On the share of In replaced by Al required for a given lattice parameter a of GaInAs2 (Cm)

For GaInAs2 (Cm), the share of In replaced by Al is sought at which the lattice parameter a comes to 21.384 Å, within 0.040 Å. Each run is a calculation with PBEsol in VASP 6.6.1. The set of settings at which calculations were possible is limited to 0, 33.3, 66.7 and 100 %.

Calculated at 100 %, the value is 20.825 Å. A value that is too low at an extreme setting leaves only one direction open. Accordingly, 66.7 % was examined next, and it gave 21.086 Å. A linear estimate from the last two runs places the target near 29 %. The closest setting that can be used is 33.3 %, and there the value is 21.381 Å. The target is thus reached within the tolerance, and the search ends here.